This section asks one question. What biaxial strain in the (110) plane gives Li3Hg (Fm-3m) a volume per atom of 18.11 Å³, within 0.03 Å³? Runs with MACE-MPA-0 in MACE settle it. We can compute results at -0.8, 0, +0.8 and +1.6 %, and at no other setting.

The search begins at 0 %, with a result of 17.66 Å³. The current result is too low. Because stretching a crystal usually gives it more volume, the search turned to +1.6 %, which gave 18.12 Å³. The result lies within the tolerance. No further runs are needed. An interpolation between the runs gives about +1.565 % for exactly 18.11 Å³.